Among 8 crystals of space group P4_32_12, one with a lattice parameter a of 6.415 Å to within 0.020 Å was sought. Candidates were calculated one at a time with PBE+U in VASP 6.6.1.

For each candidate, the known mean atomic mass is given in the following table.

| candidate | mean atomic mass (u) |
|---|---|
| K2Ni2O3 | 35 |
| Li2Co2O3 | 26 |
| Na2Mn2O3 | 29 |
| Ba2EuGe2 | 114 |
| Mn2Ag2O3 | 53 |
| Tl2Co2O3 | 82 |
| Li2Fe2O3 | 25 |
| Mn2Tl2O3 | 81 |

Among crystals of space group P4_32_12, a higher mean atomic mass has mostly gone with a larger lattice parameter a in earlier results, and the choice of candidates follows this trend. For Li2Co2O3, the first candidate, the result is 5.921 Å. Since the value is below the target, the next choice is Tl2Co2O3, whose mean atomic mass is higher at 82 u. The result is 6.424 Å. The search thus ends with this crystal, which meets the target within the tolerance.